Calculations with PBE in VASP were used to find at which pressure the product of resistivity and mean free path of Sn (I4_1/amd) came to 7.934 ×10⁻¹⁶ Ω m², within 0.020 ×10⁻¹⁶ Ω m². The available settings were limited to 0, 2, 4, 6 and 8 GPa, and no runs were made at other values.

At 0 GPa, the starting point, the result was 8.348 ×10⁻¹⁶ Ω m². The value from the first run was too high, and that run had already used a setting at the limit of the range. This left settings on one side only. The run with 4 GPa gave 8.149 ×10⁻¹⁶ Ω m². A straight line through the last two runs reached the target at about 8.3 GPa. The nearest available setting, 8 GPa, gave 7.936 ×10⁻¹⁶ Ω m². The result lay within the tolerance around the target of 7.934 ×10⁻¹⁶ Ω m², so no further run was made.